At which biaxial strain in the (001) plane does ZrSi4GeN8 (Pm) reach a mean nearest-neighbour distance of 1.7611 Å, within 0.0007 Å? Runs with GFN1-xTB in tblite answer this. The grid of settings is fixed at -3.6, -2.4, -1.2 and 0 %, so every run has to use one of these.

First run at -1.2 % gives 1.7702 Å.

Current result: too high. Because stretching a crystal usually moves its atoms apart, -3.6 % is the setting to try next. The run gives 1.7611 Å. Close enough to the target of 1.7611 Å. Search finished.